Searching over the biaxial strain in the (100) plane for a wanted density of CdHg2S3 (Cm)

For CdHg2S3 (Cm), we want to find the biaxial strain in the (100) plane at which the density comes to 6.791 g/cm³, within 0.020 g/cm³. We answer this with calculations using PET-MAD-S 1.6+D3(BJ) in UPET. Before we look for an answer, keep in mind that calculations can only be run at a fixed set of settings, namely -3, -2, -1 and 0 %.

As a starting point we choose 0 %, and the calculation gives 6.622 g/cm³. Let us use what we know from physics. The current value is too low, and stretching a crystal usually lowers its density. That points us toward -2 %, and the calculation gives 6.752 g/cm³. A linear estimate from the last two runs puts the target at about -2.6 %. The nearest setting we can use is -3 %, which gives 6.827 g/cm³. Between -3 % and -2 % there is no further setting to try, and the target of 6.791 g/cm³ falls between their results. Since neither lies within the tolerance, no setting matches. Of the two, -3 % comes closest, giving 6.827 g/cm³. Joining the two results by a straight line, we would reach the target at about -2.5 %.

The table below lists every run described above, in the order in which it was made.

| strain (%) | density (g/cm³) |
|---|---|
| 0 | 6.622 |
| -2 | 6.752 |
| -3 | 6.827 |